## Identification of a crystal with a prescribed electron affinity among single layers

An electron affinity of 3.048 eV, within 0.080 eV, is sought among 12 single layers. For this purpose, the candidates are calculated individually with VASP at the SCAN level.

Earlier calculations provide the band gap of every candidate, as summarised in the table below.

```
candidate  band gap (eV)
BiSbTe2Se            0.8
CdO                  0.2
PtTe2                0.8
HfBrN                2.3
BeAl2S4              2.2
GeO                  3.0
PtSe2                1.7
CaO                  2.9
PtS2                 2.2
Bi2Se3               1.1
MgAl2S4              2.5
ZrHfS4               1.5
```

In earlier results for single layers, the band gap and the electron affinity mostly change in opposite directions. This relation, limited to single layers, served as a guide in the search.

A first calculation is performed for BeAl2S4 and yields an electron affinity of 3.159 eV. Since the value is too high, the search moves to a larger band gap. For HfBrN, with 2.3 eV, 4.279 eV is obtained. Contrary to the expected trend, the value for HfBrN lies further from the target. This shows that the band gap is not the only relevant factor, and further candidates are calculated. With the result above the target, CaO is selected next for its larger band gap of 2.9 eV. This yields 1.062 eV. Based on a straight line through the last two values, the target lies at a band gap of approximately 2.5 eV. The closest candidate not yet calculated is MgAl2S4, at 2.5 eV, and its result is 3.028 eV. As this value lies within the tolerance of the target, the search among the crystals was concluded with this candidate.